Which of 13 point defects in crystals that contain oxygen has a substitution energy of 2.96 eV, to within 0.40 eV? We calculate the substitution energy one candidate at a time with r2SCAN in VASP 6.6.1.

Earlier calculations give the change in volume per atom for every candidate, as listed here.

| candidate | crystal structure | defect | change in volume (%) |
|---|---|---|---|
| LaCrO3 | R-3c | Sr-doped, cell of 40 atoms | -0.705 |
| NaNO3 | R-3c | Li-doped, cell of 40 atoms | -2.758 |
| SiO2 | I-42d | H-doped, cell of 24 atoms | 6.420 |
| NaNO2 | Imm2 | C-doped, cell of 32 atoms | 1.812 |
| Ta2O5 | Cmmm | Zr-doped, cell of 28 atoms | 1.598 |
| NbO | Pm-3m | Sb-doped, cell of 24 atoms | 2.357 |
| PbO2 | P4_2/mnm | C-doped, cell of 24 atoms | 2.351 |
| Zr3GeO8 | I-42m | S-doped, cell of 24 atoms | 6.790 |
| BaTiO3 | P4mm | Lu-doped, cell of 40 atoms | -1.595 |
| Na3BiO4 | P2/c | Zr-doped, cell of 32 atoms | -0.012 |
| Mg2Zn3O5 | Imm2 | Al-doped, cell of 30 atoms | 0.117 |
| TiNbO4 | Pmma | Ru-doped, cell of 24 atoms | -4.265 |
| ScTaSiGeO8 | I-4m2 | Nb-doped, cell of 48 atoms | 0.014 |

Earlier results for point defects in crystals that contain oxygen show that those with a larger change in volume per atom mostly have a higher substitution energy. This guides the choice of candidates.

1. For S-doped Zr3GeO8, the first candidate, the substitution energy is 5.03 eV.
2. This is too high, so we go to a crystal with a smaller change in volume per atom: H-doped SiO2, whose change in volume per atom is 6.420 %. It gives 7.22 eV.
3. With H-doped SiO2, we moved away from the target, which the rule of thumb did not predict. The change in volume per atom alone does not decide the outcome. The search continues. Since the value is too high, we move to Sb-doped NbO, which has a smaller change in volume per atom (2.357 %). The result is 4.20 eV.
4. Linear estimation from the last two results points to a change in volume per atom of about 0.689 %. Next is Al-doped Mg2Zn3O5, closest at 0.117 %, giving -2.38 eV.
5. A straight line through the last two points reaches the target at a change in volume per atom near 1.935 %. The best match left is C-doped NaNO2, with a change in volume per atom of 1.812 %, which gives 2.90 eV.

C-doped NaNO2 gives 2.90 eV, which meets the target. We needed five runs.